Selection from crystals that contain tin for a given density of states near the Fermi level

12 crystals that contain tin are candidates. Target density of states near the Fermi level: 0.09 states/eV per atom, within 0.02 states/eV per atom. Each is calculated in turn with revPBE in Quantum ESPRESSO 7.5. The input structures are PBEsol relaxed structures. Mean atomic mass is known for all candidates and listed here:

| candidate | structure | mean atomic mass (u) |
|---|---|---|
| InSn | CsCl type | 116.8 |
| InSn3 | Fm-3m | 117.7 |
| InSn | R-3m | 116.8 |
| NiCuSn2O6 | R3 | 45.6 |
| InSn | NiAs type | 116.8 |
| Si3GeSn2C4 | R3m | 44.2 |
| Ge2Sn | C2/m | 88.0 |
| In2CdSnO6 | P-6m2 | 55.7 |
| In2CuSnO6 | P-6m2 | 50.8 |
| SiSn | NiAs type | 73.4 |
| InSn | C2/m | 116.8 |
| AuSn | NiAs type | 157.8 |

In earlier results for crystals that contain tin, the density of states near the Fermi level is mostly higher when the mean atomic mass is higher. This is used to pick candidates. The first candidate, InSn (R-3m), gives 0.47 states/eV per atom. To bring the result down, Si3GeSn2C4 was tried, having a lower mean atomic mass of 44.2 u. It gives 0.10 states/eV per atom. This is the crystal sought, found after two runs.